Selection from crystals that contain indium by elastic constant C12

Among 12 crystals that contain indium, one with an elastic constant C12 of 147 GPa, within 4 GPa, was sought. Each candidate was calculated in turn with MACE-MPA-0 in MACE. The table below lists the volume per atom of each candidate, taken from earlier calculations.

```
candidate,structure,volume per atom (Å³)
GaIn2SbAs2,P-3m1,23.70
AlGaIn2S6,R3,20.38
InCuAu,P3m1,18.08
InNi2Cu,F-43m,13.50
Al3InAs2N2,P3m1,17.58
In2AuSb3,P-3m1,27.51
GaInCu2Pd2,P-6m2,15.19
In3Ni,P4/mmm,21.47
AlGa4InSb6,P3m1,30.79
InCoAgPd3,P3m1,16.14
InFeO3,R32,11.94
InAg5,P-62m,18.68
```

The choice was guided by earlier results for crystals that contain indium, in which a larger volume per atom mostly went with a lower elastic constant C12. The calculation for GaInCu2Pd2, taken first, gave 124 GPa. Since the value fell short of the target, InFeO3, with its smaller volume per atom of 11.94 Å³, was taken next, giving 145 GPa. This crystal met the target within the tolerance, so the search ended here.